The task is to find the share of S replaced by Te at which GeS (rock salt) has a lattice parameter a of 5.67 Å, within 0.03 Å. Calculations with PBEsol, run in GPAW 26.7.0, provide the answer. The available runs cover 0, 25, 50, 75 and 100 % and nothing in between.

We start at 75 % and obtain 5.78 Å.

The value is above the target. One point gives no direction, so we try 25 % next and get 5.51 Å.

A straight line through the last two runs reaches the target at about 55 %. The nearest available setting is 50 %, which gives 5.65 Å.

With the target reached within the tolerance, no further runs are needed. In total the search took three runs.